Which pressure gives W3MoSi8 (C2/m) a density of 9.196 g/cm³? The tolerance is 0.020 g/cm³. Runs with PBEsol in GPAW 26.7.0 settle this. The permitted settings are 0, 2.5, 5 and 10 GPa. Runs at other settings are not possible.

At 0 GPa the result is 9.014 g/cm³. The value so far is too low. It is known that pressure raises the density. The next setting is chosen on the side this points to. That setting is 2.5 GPa. It gives 9.110 g/cm³. By a linear estimate, the target lies near 4.7 GPa. The next run uses 5 GPa, which is nearest. It gives 9.204 g/cm³. This value counts as a match for the target of 9.196 g/cm³. The search ends here.